# Selecting among crystals that contain oxygen by refractive index

We look among 9 crystals that contain oxygen for one with a refractive index of 2.046, to within 0.008. Each candidate is calculated separately with LDA in VASP 6.6.1. The structures used here were first relaxed with r2SCAN. The tabulated values were then calculated on those fixed structures.

Previous calculations provide the band gap for every candidate:

```
candidate  structure  band gap (eV)
HfZnO3           R-3          3.880
Ti2SnPbO6       I4mm          1.038
LiLaO2      P6_3/mmc          3.057
ZnSnO3           R-3          1.505
ZrSiO4      I4_1/amd          4.588
HfSiO4      I4_1/amd          5.274
Ca2SiGeO6      Fm-3m          2.120
LaAgO2      P6_3/mmc          2.849
MgHfO3           R-3          4.911
```

For crystals that contain oxygen, previous results indicate that the refractive index mostly falls as the band gap rises: a larger band gap tends to mean a lower refractive index. The choice of candidate follows this trend.

The first candidate is Ti2SnPbO6, and its refractive index comes out at 2.569. Too high. We move to a crystal with a larger band gap, namely MgHfO3 (4.911 eV), which gives 1.990. The last two results, joined by a straight line, indicate a band gap of about 4.536 eV. The next candidate is therefore ZrSiO4, whose band gap of 4.588 eV is closest, and the calculation gives 2.043. ZrSiO4, at 2.043, is close enough to 2.046, and the search ends.